The aim is to find the strain along [010] under uniaxial stress that brings the uniaxial stress of Fe5CoNiPt (P4/mmm) to -0.7 GPa, with a tolerance of 0.1 GPa. Runs were done with MACE-MPA-0 in MACE 0.3.16. Runs can only be performed at the following settings: -1.6, -0.8, +0.8 and +1.6 %.

At +1.6 %, a value of 1.3 GPa is obtained.

The value so far is too high. Since more stretching needs more tensile stress, the next run uses -0.8 %, which gives -0.7 GPa. With this, the tolerance is satisfied and the search was stopped.